## Screening of films that contain cobalt for a chosen net spin moment per atom

Which of 11 films that contain cobalt reaches a net spin moment per atom of 0.611 μB? A deviation of up to 0.070 μB is accepted. The candidates are calculated one after the other, using PBE in GPAW. The density of states near the Fermi level of each candidate is known from earlier calculations. The values are listed below.

```
candidate       crystal structure                     film  DOS within 0.2 eV of the Fermi level (states/eV per atom)
Al2CoNi(001)                 Cmcm                    4.1 Å                                                        0.8
Al2GaCo3(100)                   –   8 Å, Ga at the surface                                                        1.0
Ta2CoMo(110)              Heusler                    6.7 Å                                                        1.0
CoNiH2(001)                     –   7 Å, Co at the surface                                                        0.9
CoAu(110)                  P4/mmm                    5.9 Å                                                        1.6
FeCo3(110)                 P4/mmm                    3.5 Å                                                        1.3
Co3NiB2(110)                 Fmm2                    3.6 Å                                                        1.1
FeCoPt2(110)                 Pmmm                    4.4 Å                                                        1.1
FeCoPd(100)                  I4mm                    4.2 Å                                                        0.9
Co3Ir2Si5(110)                  –  10 Å, Ir at the surface                                                        0.5
CoRh2(11-20)                    –   8 Å, Co at the surface                                                        1.8
```

The choice of candidates relies on earlier results for films that contain cobalt. There, the net spin moment per atom mostly rises with the density of states near the Fermi level. Those with a higher density of states near the Fermi level mostly have a larger net spin moment per atom. CoAu(110) is calculated first. It gives 0.982 μB. Too high. The next pick is FeCo3(110), whose density of states near the Fermi level is lower, at 1.3 states/eV per atom. It gives 2.107 μB. The step to FeCo3(110) went the wrong way. The density of states near the Fermi level is therefore not the only factor. Since the value is too high, Co3Ir2Si5(110) follows. Its density of states near the Fermi level of 0.5 states/eV per atom is lower. The calculation gives 0.172 μB. The target should lie near a density of states near the Fermi level of 0.7 states/eV per atom, by a straight line through the last two results. Al2CoNi(001) has 0.8 states/eV per atom, the nearest value left. The calculation gives 0.000 μB. Al2CoNi(001) did not bring the result closer. The density of states near the Fermi level is only a rough guide. Since the value is too low, Co3NiB2(110) follows. Its density of states near the Fermi level of 1.1 states/eV per atom is higher. The calculation gives 0.627 μB. The tolerance is met. This crystal is the result of the search.